## Si (P6_3/mmc): band gap against thickness of a hydrogen-capped film with (11-20) faces

The task is to find the thickness of a hydrogen-capped film with (11-20) faces for which the band gap of Si (P6_3/mmc) equals 1.18 eV, allowing 0.05 eV. Runs are done with LDA in GPAW. The available settings are 5.7, 7.6, 9.5 and 11.4 Å. No runs are possible between or beyond them.

The first calculation, at 11.4 Å, comes out at 1.02 eV.
A value below the target at the end of the range leaves only one direction open. The run with 9.5 Å comes next and gives 1.19 eV.
This is close enough to 1.18 eV, so the search ends here, after two runs.